Search for a target density among crystals with the wurtzite structure

Which of 13 crystals with the wurtzite structure has a density of 5.5 g/cm³, within 0.3 g/cm³? The density is calculated for one candidate at a time with PBE in VASP. The mean atomic mass of each candidate is already known:

| candidate | mean atomic mass (u) |
|---|---|
| CdSe | 96 |
| TiH | 24 |
| NaF | 21 |
| BiTe | 168 |
| AsF | 47 |
| SiTe | 78 |
| TlB | 108 |
| BBi | 110 |
| BiP | 120 |
| CaCl | 38 |
| CaO | 28 |
| LiBr | 43 |
| CuCl | 49 |

Among crystals with the wurtzite structure, a higher mean atomic mass has mostly gone with a higher density in earlier results. The choice of candidates follows this rule.

Starting with SiTe, the result is 4.1 g/cm³. Too low, so the search turns to a higher mean atomic mass, choosing TlB (108 u), which gives 8.8 g/cm³. The last two results, joined by a straight line, point to a mean atomic mass near 87 u. Among those left, CdSe at 96 u is closest, and it gives 5.3 g/cm³. This crystal meets the criterion, and the search concludes after three runs.